Which of 12 crystals that contain caesium has a volume per atom of 29.86 Å³, within 1.00 Å³? To answer this, we calculated the volume per atom of the candidates one at a time, with PW91 in VASP 6.6.1. For each candidate we already had the mean atomic mass, as shown in the following table.

```
candidate         structure  mean atomic mass (u)
Cs4PbI6                R-3c                136.39
Cs2Al2SO3              R-3m                 49.98
CsBiO3     cubic perovskite                 77.98
Cs4PbBr6               R-3c                110.75
Cs4PbCl6               R-3c                 86.50
CsMn2P2              I4/mmm                 60.95
Cs2PbCl6              Fm-3m                 76.19
CsCdCl3    cubic perovskite                 70.33
CsSnI3     cubic perovskite                126.46
CsGeI2Br               Pmmm                107.85
Cs2Sc2SO3              R-3m                 54.47
Cs2Ga2SO3              R-3m                 60.67
```

For crystals that contain caesium, previous results indicate that the volume per atom tends to be larger where the mean atomic mass is higher, and the choice of the next candidate followed this trend.

Our starting point was Cs2Ga2SO3, for which the calculation gave 22.88 Å³. That was lower than wanted, so the search continued with Cs2PbCl6, which has a higher mean atomic mass at 76.19 u. Its result was 35.14 Å³. A straight line through the last two results puts the target at a mean atomic mass of about 69.51 u. Of the remaining candidates, CsCdCl3 comes nearest with 70.33 u, and it gave 30.12 Å³. This is the crystal that was sought, so the search ended here after three runs.